The task is to find which of 10 crystals of space group R-3m that contain nitrogen has a minimum direct gap of 2.88 eV, within 0.10 eV. We calculate the minimum direct gap for one candidate at a time with LDA in GPAW 26.7.0.

Here are the mean nearest-neighbour distances of the candidates, all from earlier calculations.

```
candidate	mean nearest-neighbour distance (Å)
ZnSnN2	2.196
NaTaN2	2.176
ScAlN2	2.093
BaCN2	1.612
Sr2NCl	2.688
SrHfN2	2.316
CaCN2	1.522
GaAlN2	2.044
ZnSiN2	1.971
YGaN2	2.231
```

Within crystals of space group R-3m that contain nitrogen, earlier results link the two properties. Crystals with a larger mean nearest-neighbour distance mostly have a smaller minimum direct gap, and we pick the next candidate with this in mind.

The search begins with YGaN2. Its minimum direct gap is 2.17 eV. To bring the result up, we choose GaAlN2, whose mean nearest-neighbour distance of 2.044 Å is smaller. Its result is 2.82 eV. This is the crystal we were looking for, so the search stops here.